Target for this series: a lattice parameter c of 6.83 Å for TiV3Co4Si4 (Pm), within 0.03 Å, by adjusting the share of Co replaced by Pd. Calculations are done with SevenNet-l3i5 in SevenNet. Only the settings 0, 25, 50, 75 and 100 % were available for the calculations.

A first calculation was made at 25 %. It gave 7.01 Å. As the value is too high and the direction is not yet known, a second point was calculated at 50 %. The result was 7.11 Å. The direction taken was wrong. The next calculation, at 0 % on the other side, gave 6.82 Å. The target is thus met within the tolerance, and the search concludes. Interpolation between the runs places exactly 6.83 Å near 1.3 %.